**Ti2SiGe (C2/m): adjusting biaxial strain in the (100) plane to reach a given density**

The aim is to find the biaxial strain in the (100) plane at which Ti2SiGe (C2/m) has a density of 5.44 g/cm³ to within 0.01 g/cm³, using PBEsol in VASP. We can carry out calculations at -1, -0.5, 0, +0.5 and +1 %, and at no other settings.

Starting at -0.5 %, we obtain 5.50 g/cm³.

So far the result is too high, and stretching a crystal usually lowers its density. That points to +0.5 %, which gives 5.44 g/cm³.

That falls within the tolerance, which ends the search after two runs.